This section describes a search for the biaxial strain in the (001) plane that brings the mean nearest-neighbour distance of Ti2NbVN4 (Pmmm) to 2.0510 Å, with a tolerance of 0.0010 Å. All runs use PBEsol in VASP 6.6.1. No setting other than -3, -2, -1 and 0 % can be used in a run.

The search is started at 0 %, where 2.0792 Å is found. The next setting is −1 %, since the value so far is too high and stretching a crystal usually moves its atoms apart. The run with −1 % returns 2.0695 Å. A straight line through the last two runs reaches the target at about −2.9 %. The nearest available setting, −3 %, is used next and gives 2.0509 Å. This is within the tolerance around the target of 2.0510 Å, and the search is ended after three runs.